The task is to find the pressure at which LiBr (rock salt) has a Debye temperature of 381.95 K, to within 7.00 K. The answer is sought through PBEsol calculations in Quantum ESPRESSO. Only the settings 0, 5, 10 and 15 GPa may be used for the runs.

A first run at 0 GPa gives 278.76 K.

The search began at the end of the range. That first value was too low. So the remaining settings all lie on one side. Next comes 10 GPa, which gives 380.96 K.

The result meets the target within the tolerance, and the search stops here, after two runs.